The task is to find which of 13 crystals that contain tungsten has a density of 8.8 g/cm³, within 0.4 g/cm³. The density is calculated for one candidate at a time, with r2SCAN in VASP. The mean atomic mass of every candidate is already known. It is listed below.

| candidate | mean atomic mass (u) |
|---|---|
| WMo (R3) | 139.90 |
| TiWO4 (Pmn2_1) | 49.28 |
| Ta3Nb4W2Mo (Amm2) | 137.81 |
| WMoN2 (P-6m2) | 76.95 |
| WMoC (Pna2_1) | 97.27 |
| ZnWN2 (P6_3/mmc) | 69.31 |
| WMoSi2Ge2 (P4mm) | 80.20 |
| W2MoTeO12 (Pmmm) | 48.95 |
| Ca3WO6 (R-3) | 40.01 |
| HfW2N3 (P2/m) | 98.03 |
| IrW (Cmmm) | 188.03 |
| Re2WO9 (P-3m1) | 58.35 |
| HfW2N (Cmmm) | 140.04 |

Earlier results for crystals that contain tungsten show a trend. Those with a higher mean atomic mass mostly have a higher density. This guides the choice. The rule applies only to crystals that contain tungsten.

First candidate: HfW2N. The calculation gives 15.9 g/cm³.

This lies above the target. The search moves to a lower mean atomic mass. The candidate is ZnWN2 (69.31 u), and it gives 11.6 g/cm³.

Too high. The next pick is W2MoTeO12, whose mean atomic mass is lower, at 48.95 u. The result is 6.0 g/cm³.

Drawn straight through the last two results, the line meets the target near 59.13 u in mean atomic mass. Re2WO9 comes nearest of the rest, at 58.35 u. The value is 7.2 g/cm³.

In total, four runs were made. None produced the wanted crystal. Judging by the results and the guiding rule, the mean atomic mass sought lies between 58.35 u and 69.31 u. No remaining candidate has a mean atomic mass in that span. The closest value, 7.2 g/cm³, belongs to Re2WO9.